Here we search for the pressure that gives Na2O (antifluorite) a lattice parameter a of 5.232 Å, to within 0.020 Å. The calculations are done with PBE+D3, using CP2K. It helps to know from the start that runs are possible only at 0, 5, 10 and 15 GPa and at no setting in between.

To start, we run the calculation at 0 GPa. It gives 5.509 Å.

Let us use what we know from physics. The current value is too high, and pressure usually shortens the lattice parameters. That points us toward 10 GPa, and the calculation gives 5.242 Å. This is within the tolerance, so we stop. In total the search needed two runs.